Using PBEsol in Quantum ESPRESSO 7.5, we look through 11 crystals that contain aluminium one by one for a mean nearest-neighbour distance of 2.023 Å, within 0.030 Å.

The following table lists the candidates together with their mean atomic mass, known beforehand.

```json
[
  {"candidate": "ScAl2In3N6", "structure": "Cm", "mean atomic mass (u)": 43.95},
  {"candidate": "AlCu2Ag", "structure": "Imm2", "mean atomic mass (u)": 65.49},
  {"candidate": "Al4NiPt2Rh", "structure": "Cmmm", "mean atomic mass (u)": 82.46},
  {"candidate": "Li3AlN2", "structure": "I4_1/amd", "mean atomic mass (u)": 12.64},
  {"candidate": "Al4CoNi2Ru", "structure": "Pmmm", "mean atomic mass (u)": 48.16},
  {"candidate": "ScHfV2Al4Sb4", "structure": "C222", "mean atomic mass (u)": 76.69},
  {"candidate": "GaAl3N4", "structure": "I-42m", "mean atomic mass (u)": 25.84},
  {"candidate": "Al2GaN3", "structure": "Immm", "mean atomic mass (u)": 27.62},
  {"candidate": "AlIn5As5P", "structure": "Pm", "mean atomic mass (u)": 83.89},
  {"candidate": "Al2In3BN6", "structure": "Cm", "mean atomic mass (u)": 41.11},
  {"candidate": "Al6Se7", "structure": "P2_1/m", "mean atomic mass (u)": 54.98}
]
```

The choice is guided by earlier results for crystals that contain aluminium, in which candidates with a higher mean atomic mass mostly have a larger mean nearest-neighbour distance.

The search begins with Al6Se7, giving 2.528 Å. The result is too high. Choosing a lower mean atomic mass, we take GaAl3N4, whose mean atomic mass is 25.84 u, and get 1.900 Å. The linear estimate from the last two results is a mean atomic mass of about 31.55 u. The closest remaining candidate is Al2GaN3, at 27.62 u, which gives 2.030 Å. That matches the target of 2.023 Å, and the search stops after three runs.